To find which of 15 films with (11-20) faces has an electron affinity of 3.21 eV within 0.06 eV, I calculated the candidates one by one using VASP at the RPBE level. The crystal structures were relaxed beforehand with a different method, PBEsol. Earlier calculations give the band gap for every candidate, as shown below.

```
candidate          crystal structure             film  band gap (eV)
Pb5Te2Se2S(11-20)                R3m            8.8 Å            1.1
InN(11-20)                  wurtzite            7.1 Å            0.6
CdPbSe2(11-20)                  R-3m            8.3 Å            1.1
GaInSb2(11-20)                  P3m1            8.9 Å            1.0
AlBSbAs(11-20)                   R3m            3.8 Å            1.3
ZnHgSeS(11-20)                  P3m1           10.1 Å            1.2
Ge3Sn(11-20)                     R3m  8.3 Å, H-capped            0.8
Al2AsP(11-20)                    R3m            9.9 Å            0.9
AlCuO2(11-20)               P6_3/mmc            7.1 Å            1.6
LiNbO3(11-20)                    R3c           10.3 Å            3.1
Si3Ge(11-20)                     R3m  5.8 Å, H-capped            1.5
CuAgBr2(11-20)                   R3m            8.1 Å            1.2
SnPb2Se3(11-20)                P-3m1            4.3 Å            1.3
SiGeSn2(11-20)                   R3m  8.6 Å, H-capped            1.0
AlIn2P2N(11-20)                 P3m1            5.8 Å            0.7
```

In earlier results for films with (11-20) faces, those with a larger band gap mostly had a smaller electron affinity. I relied on this when choosing the next candidate. A first calculation for AlBSbAs(11-20) gave 3.90 eV. This is too high, so I turned to a crystal with a larger band gap: AlCuO2(11-20), whose band gap is 1.6 eV. It gave 2.83 eV. A straight line through the last two results put the target at a band gap of about 1.5 eV. Of the remaining candidates, Si3Ge(11-20) came nearest (1.5 eV) and gave 3.21 eV. With this result inside the tolerance, this crystal is the one sought, found after three runs.